This search aims to find the strain along [100] under uniaxial stress at which W2Si3Ge (Amm2) attains a uniaxial stress of 9.8 GPa, to within 1.0 GPa, using PET-OMAD-S calculations in UPET. Because the runs could be performed only at -2.4, -1.2, +1.2 and +2.4 %, the search for the wanted value is restricted to these settings.

At +1.2 %, the initial run gives 4.7 GPa. The value so far was too low. Because more stretching needs more tensile stress, the next run used +2.4 %, which gave 9.1 GPa. That is close enough to the target of 9.8 GPa, and the search is complete after two runs.